Which of 12 crystals that contain arsenic has a band gap of 1.455 eV, within 0.070 eV? The band gap is calculated for one candidate at a time, with SCAN in GPAW 26.7.0. Before the calculations, all structures were relaxed with r2SCAN.

For all candidates, the mean atomic mass is known in advance. The values are as follows.

| candidate | structure | mean atomic mass (u) |
|---|---|---|
| In6SbAs3P2 | P3m1 | 91 |
| BaHgAsF | P4/nmm | 108 |
| Al5AsP4 | Cm | 33 |
| Al4In2SbAs3P2 | Cm | 62 |
| Al6As5P | Pm | 47 |
| InAs | rock salt | 95 |
| Ga3As2P | Imm2 | 65 |
| B3Sb2As | Imm2 | 58 |
| LiAsCl6 | R-3 | 37 |
| GaInAs2 | R3m | 84 |
| Al4SbAsP2 | P-42m | 46 |
| Ga6As5P | Cm | 69 |

Among crystals that contain arsenic, a higher mean atomic mass mostly goes with a smaller band gap, according to earlier results. The search made use of this. The search begins with GaInAs2, which gives 0.000 eV. The result is below the target. So the next candidate has a lower mean atomic mass: Al5AsP4, at 33 u. It gives 1.817 eV. A straight line through the two latest results points to a mean atomic mass near 43 u. Al4SbAsP2 has a mean atomic mass of 46 u, the closest among those left. The result is 0.860 eV. A straight line through the last two results puts the target at a mean atomic mass of about 38 u. Of the remaining candidates, LiAsCl6 comes nearest, with 37 u. It gives 1.453 eV. This crystal is the one sought. The search needed four runs in total.